Setting the volume per atom of Ni2PdPtSi4 (Pm) by varying the biaxial strain in the (001) plane

At what biaxial strain in the (001) plane does the volume per atom of Ni2PdPtSi4 (Pm) reach 13.26 Å³, to within 0.03 Å³? We answer this with PET-MAD-S 1.6 calculations in UPET. Since calculations could be done at -1.2, 0, +1.2 and +2.4 % only, the question must be answered among these values.

A first calculation at 0 % yields 13.39 Å³. The value so far is too high. Since stretching a crystal usually gives it more volume, the next setting to try is −1.2 %, which gives 13.24 Å³. That is close enough to 13.26 Å³, and the search stops after two runs.